For SiC (zinc blende), we search for the thickness of a hydrogen-capped film with (110) faces that brings the band gap to 2.034 eV within 0.060 eV. Each run is a PBE calculation in Quantum ESPRESSO. The choice is limited to 4.6, 9.3, 13.9 and 18.6 Å. Runs at other settings are not possible.

We start at 18.6 Å and obtain 1.615 eV.

Since the first run, at the very edge of the range, fell short of the target, the search could only move one way. The run at 9.3 Å followed and returned 2.037 eV.

This meets the target of 2.034 eV within the tolerance, so no further runs are needed.